# Matching a target bulk modulus among crystals that contain molybdenum

Which of 11 crystals that contain molybdenum had a bulk modulus of 181.85 GPa, to within 9.00 GPa, was determined by calculating one candidate at a time with SevenNet-l3i5 in SevenNet 0.13.0. The mean nearest-neighbour distance of each candidate was known from earlier calculations and is listed in the table below.

```
candidate,mean nearest-neighbour distance (Å)
KAgMo2C2 (P-6m2),2.343
Al10WMo (P312),2.749
CrW2MoN4 (Cm),2.112
HfTiMo2Si8 (Pm),2.510
Ti2WMoSi4 (Pmm2),2.569
HfMoCN (P4/mmm),2.202
HfMoN2 (C2/m),2.197
VMo2C3 (P-6m2),2.159
HfMoN2 (P-3m1),2.255
TaNbW2Mo2 (Amm2),2.738
TiMo (CsCl type),2.742
```

Earlier results for crystals that contain molybdenum had shown that those with a larger mean nearest-neighbour distance mostly had a lower bulk modulus. This guided the choice of candidates. The first candidate, Al10WMo, gave a bulk modulus of 129.60 GPa. Since the value was below the target, the search moved to a smaller mean nearest-neighbour distance with Ti2WMoSi4, at 2.569 Å, which gave 167.76 GPa. A linear estimate from the last two results placed the target near a mean nearest-neighbour distance of 2.503 Å. The closest remaining candidate was HfTiMo2Si8, at 2.510 Å, which gave 180.65 GPa. This crystal met the tolerance, and the search stopped after three runs.